# Search among crystals of space group R-3m for a target effective hole mass

Among 11 crystals of space group R-3m, one with an effective hole mass of 1.2 mₑ (tolerance 0.1 mₑ) is sought. Each candidate is calculated in turn at the LDA level in CP2K. The input structures were relaxed with PBEsol prior to this work. Values of band gap for each candidate, from earlier calculations, are listed below.

```
candidate	band gap (eV)
ScInN2	1.78
Sc3InN4	0.55
Mg4Zn3O7	2.64
ZnSiN2	2.14
MnS	0.54
Cs4MgAs2Cl12	2.99
Na4HgP2	0.79
Ge2Pb3Te5	0.46
Sc3GaN4	0.40
B	1.41
Cs4NiAs2Cl12	0.69
```

In earlier results for crystals of space group R-3m, band gap and effective hole mass mostly increase together. Candidates are chosen accordingly.

Starting with Sc3InN4, the result is 0.4 mₑ. Too low. Moving to a larger band gap, the next run is ZnSiN2 (band gap 2.14 eV), with a result of 0.7 mₑ. Since the value is below the target, Cs4MgAs2Cl12 is chosen next for its larger band gap of 2.99 eV. It yields 1.8 mₑ. A straight line through the last two results puts the target at a band gap of about 2.53 eV. Of the remaining candidates, Mg4Zn3O7 comes nearest (2.64 eV), and it gives 1.2 mₑ. This is the required crystal. The search is complete after four runs.